Which of 12 crystals of 5 elements has a volume per atom of 15.2 Å³, within 0.3 Å³? The volume per atom is calculated with PBE in Quantum ESPRESSO, one candidate at a time.

Listed below is the mean atomic mass, already available, for each candidate.

\begin{tabular}{lrr}
\hline
candidate & structure & mean atomic mass (u) \\
\hline
BaSrCa2Nb4O12 & I4mm & 43.4 \\
BaZrHfSnO6 & R3m & 62.2 \\
Cs2ScInBrCl5 & I4mm & 68.3 \\
Al2GaIn3Cu6O12 & P-31m & 43.4 \\
Li2MnFeAs2O8 & Pmc2\_1 & 28.7 \\
AlGa2SbAs2N2 & P3m1 & 58.3 \\
CaHfTiPbO6 & P-42c & 57.0 \\
Cr3FeCoMoB4 & Pm & 41.0 \\
LiAlSiGeO6 & C2 & 23.1 \\
CaHfTiPbO6 & P-42\_1m & 57.0 \\
MgH4BrClO2 & Cm & 19.5 \\
Hf2Si4GeSnO16 & P-4m2 & 38.2 \\
\hline
\end{tabular}

In earlier results for crystals of 5 elements, the mean atomic mass and the volume per atom mostly rise together: a higher mean atomic mass comes with a larger volume per atom. The search uses this. Starting with BaSrCa2Nb4O12, the result is 13.5 Å³. A value below the target calls for a higher mean atomic mass. The choice is CaHfTiPbO6 (P-42c), whose mean atomic mass is 57.0 u, and its result is 12.8 Å³. The value for CaHfTiPbO6 (P-42c) went against the rule of thumb, away from the target. This shows that the mean atomic mass does not account for everything. The search carries on. To raise the value, a candidate with a higher mean atomic mass is taken: BaZrHfSnO6, at 62.2 u. The result is 15.0 Å³. BaZrHfSnO6 meets the target with 15.0 Å³.